Calculations with PBEsol+D3(BJ), performed in VASP 6.6.1, are used to determine the number of layers at which Ge2CO2 (I-4m2) attains a band gap of 1.601 eV, to within 0.010 eV. Relaxation of the crystal structures was carried out in advance with r2SCAN+D3(BJ). The set of settings at which calculations were possible is limited to 1, 2, 3 and 5 layers.

The search begins at 5 layers, where the value obtained is 1.518 eV. A value that is too low at an extreme setting leaves only one direction open. Accordingly, 3 layers was examined next, and it gave 1.553 eV. The direction was correct but the step too small. A further run at 1 layer yields 1.716 eV. Between 1 layer and 3 layers the value passes through the target. A calculation at 2 layers, inside this range, gives 1.603 eV. The target is thus reached within the tolerance, and the search ends here.